Runs with r2SCAN in VASP 6.6.1 are used to determine the pressure at which TaNbC2 (P-3m1) has a lattice parameter a of 3.6697 Å, within 0.0040 Å. Calculations are available only at 0, 4, 8, 12 and 16 GPa.

A first run at 12 GPa yields 3.6404 Å. At this stage the result is too low. It is known that pressure usually shortens the lattice parameters, so the search moved to 8 GPa, which gave 3.6584 Å. A straight line through the last two runs reaches the target at about 5.5 GPa. The nearest available setting is 4 GPa, which gives 3.6774 Å. No available setting reaches 3.6697 Å within the tolerance. The adjacent settings 4 GPa and 8 GPa give results on either side of it. Setting 4 GPa is the closer, with 3.6774 Å, and a linear estimate between the two gives about 5.6 GPa.